## A crystal among crystals of space group P-6m2 with the target Fermi velocity

I went looking among 11 crystals of space group P-6m2 for one with a Fermi velocity of 8.2 ×10⁵ m/s (tolerance 0.2 ×10⁵ m/s), running the unnamed code with PBE on one candidate after another.

The table below gives the mean atomic mass of each candidate, known before the search.

| candidate | mean atomic mass (u) |
|---|---|
| Ni2PBr | 57 |
| Ni2BrN | 53 |
| Cd2Bi | 145 |
| Ni2SeS | 57 |
| Pd2BiAs | 124 |
| TaNbP2 | 84 |
| Ni2TeSe | 81 |
| ZrNbC2 | 52 |
| SrTiN2 | 41 |
| ZrTaN2 | 75 |
| TaWSi2 | 105 |

The choice was guided by earlier results on crystals of space group P-6m2: those with a higher mean atomic mass mostly also have a higher Fermi velocity.

For ZrNbC2, my first calculation, I got 2.9 ×10⁵ m/s. As the last result was too low, the search moved to a higher mean atomic mass and took Pd2BiAs (124 u), giving 8.1 ×10⁵ m/s. So this one fits, and I did not need to look further.